The aim is to identify, among 10 crystals that contain copper, one with a formation energy of -0.2974 eV/atom within 0.0200 eV/atom, and to this end the candidates are calculated one at a time with PBEsol in SIESTA 5.4.2.

The mean nearest-neighbour distance of each candidate, known from earlier calculations, is listed in the following table.

```
candidate	structure	mean nearest-neighbour distance (Å)
NaCu4SO3	P3m1	2.013
AlCu2Ag	Heusler	2.608
TaAl7CuW2	Cm	2.631
Al2Ni2Cu3Ag	Pmm2	2.533
AlCu	C2/m	2.451
GaInCu2O4	Imm2	1.902
Cd2Cu3Se2S3	R3m	2.359
Cu2SnSb	Cmmm	2.910
AlCu2Pt	P-3m1	2.584
InCuSe2	Amm2	2.489
```

Earlier results for crystals that contain copper show that those with a larger mean nearest-neighbour distance mostly have a higher formation energy, and this trend guides the choice of candidates.

For the first candidate, Cu2SnSb, the result is 0.2811 eV/atom.

The result is too high, so a candidate with a smaller mean nearest-neighbour distance is needed, and InCuSe2, at 2.489 Å, gives -0.3104 eV/atom.

This is accordingly the crystal that the search set out to find.